Dependence of the in-plane stress of TiSiO4 (F-43m) on biaxial strain in the (001) plane

This search addresses the biaxial strain in the (001) plane at which TiSiO4 (F-43m) attains an in-plane stress of 0.6 GPa (tolerance 0.1 GPa), using VASP 6.6.1 at the LAK level. The accessible settings were limited to -1.5, -0.75, +0.75 and +1.5 %, and no intermediate values were considered.

A value of -1.4 GPa results from the initial calculation at -1.5 %.

-0.75 % was tried next, because the value so far was too low and more stretching needs more tensile stress. It gave -0.7 GPa.

The target is estimated at roughly +0.64 % by a straight line through the last two points. The calculation is performed at the nearest available setting, +0.75 %, giving 0.7 GPa.

The result falls within the tolerance, and the search was terminated at this point.